To find which of 16 crystals that contain indium reaches a formation energy of -0.291 eV/atom (within 0.050 eV/atom), I ran LDA in GPAW on one candidate after another.

Earlier calculations give the volume per atom of each candidate, listed in the table below.

| candidate | volume per atom (Å³) |
|---|---|
| In2Au (antifluorite) | 22.38 |
| InAgAu2 (P3m1) | 17.75 |
| Ga2InAs3 (Imm2) | 23.85 |
| GaIn2Sb3 (Imm2) | 31.21 |
| In3Sb2P (Imm2) | 30.12 |
| InCuO2 (P6_3/mmc) | 13.19 |
| GaInSe3 (P6_3/mmc) | 23.98 |
| AlIn2SbAs2 (Imm2) | 27.42 |
| InBN2 (P3m1) | 10.04 |
| GaInSe2 (P-6m2) | 25.58 |
| HfInAu2 (Heusler) | 18.27 |
| Ti3InC (Pm-3m) | 14.39 |
| HfInRh2 (Heusler) | 16.06 |
| Zn2In2S5 (P-3m1) | 18.47 |
| InAgO2 (R-3m) | 14.07 |
| AlInTe3 (P6_3/mmc) | 29.96 |

Among crystals that contain indium, a larger volume per atom has mostly gone with a higher formation energy in earlier results. I relied on that when picking candidates.

1. I began with HfInAu2. Its formation energy comes out at -0.488 eV/atom.
2. To bring the value up, In2Au is chosen for its larger volume per atom (22.38 Å³). Result: -0.299 eV/atom.

So In2Au, at -0.299 eV/atom, meets the target of -0.291 eV/atom after two runs.